**Tuning the ionisation energy of C (diamond) by thickness of a hydrogen-capped film with (110) faces**

Problem: for C (diamond), which thickness of a hydrogen-capped film with (110) faces brings the ionisation energy to 4.095 eV within 0.040 eV? Each trial is an HSE06@PBE calculation in GPAW. A separate method, PBEsol, was used to relax the structures first. The available settings are limited to 3.8, 5, 6.3 and 7.5 Å.

A first run at 7.5 Å yields 3.770 eV. Too low already at the end setting: this leaves only the settings on one side. Trying 6.3 Å next gives 3.895 eV. Still short of the target in the right direction, we move further to 5 Å. It yields 4.105 eV. This lies within the tolerance, so the search ends after three runs.